### Finding the shear strain between [010] and [001] that gives Si2GeN4 (Imma) a chosen minimum direct gap

Which shear strain between [010] and [001] gives Si2GeN4 (Imma) a minimum direct gap of 3.144 eV, within 0.004 eV? We find out by calculation with HSE06@PBE in GPAW. The crystal structures were relaxed beforehand with PBEsol. Only the settings 0, +1.12, +2.25 and +3.38 % are open to us.

At 0 %, the first run yields 3.156 eV. The search starts at the edge of the range of settings. That first value is already too high. So every remaining candidate lies on one side. Next comes +1.12 %. The result is 3.146 eV. The target was 3.144 eV. This result lies within the tolerance, so we stop after two runs.